The aim was to find, among 10 crystals of space group Amm2, a crystal with a mean nearest-neighbour distance of 1.8655 Å within 0.0300 Å. Calculations used r2SCAN in the unnamed plane-wave code, one candidate after another. Below, the candidates are listed with their known mean atomic mass.

| candidate | mean atomic mass (u) |
|---|---|
| Ta5Mo3N8 | 81.5 |
| MgZnGe4O10 | 33.8 |
| La2B3C | 53.7 |
| In4As3P | 89.4 |
| TiNb5Ru7W | 100.3 |
| La2SiGe | 94.6 |
| ZrWO5 | 50.7 |
| Al4As3P | 45.5 |
| Ga4As3P | 66.8 |
| LiGaS2 | 35.2 |

Among crystals of space group Amm2, a higher mean atomic mass mostly goes with a larger mean nearest-neighbour distance, according to earlier results. This trend guided the search.

1. ZrWO5 was calculated first. It gives 1.9062 Å.
2. The result exceeds the target. Al4As3P, with its lower mean atomic mass of 45.5 u, gives 2.4181 Å.
3. The result for Al4As3P moved away from the target, against the rule of thumb. The mean atomic mass is not all that counts. To lower the result, we chose MgZnGe4O10, whose mean atomic mass is lower (33.8 u). This gives 1.8568 Å.

This crystal meets the target of 1.8655 Å, and the search ends.